We calculate the minimum direct gap of KLaZrTiO6 (I-4) with LDA in Quantum ESPRESSO 7.5 at several values of the biaxial strain in the (001) plane until it equals 2.70 eV within 0.02 eV. All structures had been relaxed with r2SCAN first. The search is restricted to the settings -1.5, 0, +1.5 and +3 %.

The first run, at 0 %, gives 2.58 eV. This is too low. To find the direction, a second run at +3 % gives 2.33 eV. Drawing a straight line through the last two results gives roughly -1.4 %. The closest setting, -1.5 %, yields 2.71 eV. The result is close enough to 2.70 eV, so the search is complete after three runs.

Each run described so far appears below, first to last.

<table>
<tr><th>strain (%)</th><th>minimum direct gap (eV)</th></tr>
<tr><td>0</td><td>2.58</td></tr>
<tr><td>3</td><td>2.33</td></tr>
<tr><td>-1.5</td><td>2.71</td></tr>
</table>